Crystals of space group Pm that contain germanium: selection by Debye temperature

The aim is to find which of 9 crystals of space group Pm that contain germanium has a Debye temperature of 332.7 K, within 5.0 K. The Debye temperature is calculated with MACE-MPA-0 in MACE, one candidate at a time. Each candidate's mean atomic mass is known beforehand and appears in the following table.

| candidate | mean atomic mass (u) |
|---|---|
| Co3PdSi2Ge2 | 60.6 |
| Pd4Si3Ge | 72.8 |
| Pt4Si3Ge | 117.2 |
| Co3NiGe2 | 63.5 |
| NiPt5SiGe2 | 134.2 |
| Ni4Si3Ge | 49.0 |
| CoNi2RuGe4 | 71.0 |
| Ni5PtSi4Ge2 | 62.2 |
| CoNi2AgGe4 | 71.8 |

In earlier results for crystals of space group Pm that contain germanium, those with a higher mean atomic mass mostly had a lower Debye temperature. The search relies on this trend when choosing candidates. For the first candidate, CoNi2RuGe4, the calculated Debye temperature is 366.0 K. The value exceeds the target. The next choice is Pd4Si3Ge, which has a higher mean atomic mass of 72.8 u, and the calculation gives 353.9 K. Since the result is above the target, a crystal with a higher mean atomic mass is chosen next. This is Pt4Si3Ge, whose mean atomic mass is 117.2 u, and its result is 296.0 K. The search ended without a match. Judging from the results so far and the rule that guided the search, the sought crystal should have a mean atomic mass between 72.8 u and 117.2 u, but none of the untried candidates falls in that range. The closest result, 353.9 K, belonged to Pd4Si3Ge.